In this search, the setting that changes is the share of Si replaced by Ge, and the goal is a formation energy of -0.396 eV/atom for Si3N4 (Fd-3m), within 0.040 eV/atom. All runs use PBEsol in Quantum ESPRESSO. Only the following settings can be computed: 0, 66.7, 83.3 and 100 %.

Starting at 66.7 %, the calculation returns -0.496 eV/atom.

This falls short of the target. One result alone cannot tell us the direction to go, so we try 83.3 % next and get -0.314 eV/atom.

Here the search comes up empty. The results for 66.7 % and 83.3 % lie on either side of -0.396 eV/atom, and there is no setting between them to try. Neither is within the tolerance, though 83.3 % is the closer one, with -0.314 eV/atom. Joining the two results with a straight line gives an estimate of about 76 %.